Searching crystals that contain ruthenium for a chosen density of states near the Fermi level

Candidate by candidate, PBE calculations in VASP test 15 crystals that contain ruthenium for a density of states near the Fermi level within 0.030 states/eV per atom of 0.789 states/eV per atom. The following table collects the mean nearest-neighbour distance of each candidate, as known from earlier calculations.

```
candidate,structure,mean nearest-neighbour distance (Å)
CoRuSi4,P4/mmm,2.336
NbNiRuSi2,I-4m2,2.426
AlRu2W,Heusler,2.648
Sr2RuBiO6,P4/mmm,2.193
RuMo,P3m1,2.690
BaRuSO2,P4/mmm,2.313
Ni2RuGe,Heusler,2.534
Cu2AgRu,P3m1,2.615
CoNi2RuSi4,Pm,2.320
CaRuSeO2,P4/mmm,2.259
Ta3Co3RuGe,R3,2.520
SrCaRuO4,I4mm,2.088
Pt3RuSi3Ge,Pm,2.439
KLaRu2S6,P4/mmm,2.513
RuSi2,fluorite,2.458
```

Among crystals that contain ruthenium, a larger mean nearest-neighbour distance mostly goes with a higher density of states near the Fermi level, according to earlier results. The search uses this to pick its next candidate.

The first candidate is Cu2AgRu, and its density of states near the Fermi level comes out at 0.844 states/eV per atom. Too high. We turn to Ni2RuGe, whose mean nearest-neighbour distance is smaller at 2.534 Å, and obtain 1.323 states/eV per atom. Ni2RuGe goes the wrong way, which shows that the mean nearest-neighbour distance alone does not decide the outcome. We carry on. Since the value lies above the target, we choose Sr2RuBiO6 for its smaller mean nearest-neighbour distance, 2.193 Å. Its result is 0.359 states/eV per atom. A linear estimate places the target at a mean nearest-neighbour distance of about 2.345 Å. The candidate nearest to that is CoRuSi4, at 2.336 Å, and it gives 0.446 states/eV per atom. Since the value lies below the target, we choose Ta3Co3RuGe for its larger mean nearest-neighbour distance, 2.520 Å. Its result is 0.894 states/eV per atom. A straight line through the last two results puts the target at a mean nearest-neighbour distance of about 2.477 Å. Of the remaining candidates, RuSi2 comes nearest with 2.458 Å, and it gives 0.771 states/eV per atom. This is the crystal the search is after, found after six runs.